Using PBEsol in VASP 6.6.1, we looked for the pressure at which the lattice parameter c of SiPbN2F2 (Cmmm) comes to 2.9739 Å, allowing a deviation of 0.0030 Å. The available runs are restricted to 0, 2.5, 5 and 7.5 GPa, and intermediate settings were not computed.

Starting at 0 GPa, we obtain 2.9934 Å.

Given that pressure usually shortens the lattice parameters, a value that is too high points toward 5 GPa, and the run there gave 2.9660 Å.

By a linear estimate from the last two results the target lies near 3.6 GPa, so the next run was at 2.5 GPa, the closest available, giving 2.9791 Å.

The search ends without a match. The settings 2.5 GPa and 5 GPa are neighbours, and the target of 2.9739 Å falls between their results, yet both miss the tolerance. The closest result, 2.9791 Å, comes from 2.5 GPa. Interpolating linearly between the two suggests about 3.5 GPa.